We want to find the pressure at which WGeO5 (I4mm) has a volume per atom of 15.7 Å³, give or take 0.1 Å³. The runs use MACE-MPA-0 in MACE. The choice is limited to 0, 2, 4 and 8 GPa. Runs at other settings are not possible.

The first run, at 0 GPa, gives 16.7 Å³. The result so far is too high, and pressure lowers the volume per atom. On that basis the search continues with 4 GPa, which returns 16.2 Å³. From the last two runs, a linear estimate gives about 8.0 GPa. At 8 GPa, the nearest available setting, the result is 15.7 Å³. The result lies within the tolerance, which completes the search after three runs.